The question was at which share of Zr replaced by Ti the electronic permittivity of ZrZnN2 (P3m1) reaches 9.566, to within 0.200. I've tried to answer it with PBEsol calculations in the unnamed plane-wave code. The calculations can only be run at 0, 33.3, 66.7 and 100 %.

Starting at 100 %, I obtained 12.259. The first run used a setting at one end of the range, and its result was too high. That leaves only the settings on one side, so I tried 66.7 % next, which gave 10.955. A linear estimate from the last two points puts the target at roughly 31 %, so the next run was at 33.3 %, the closest available setting, giving 9.703. That falls within the tolerance, so no further runs were needed.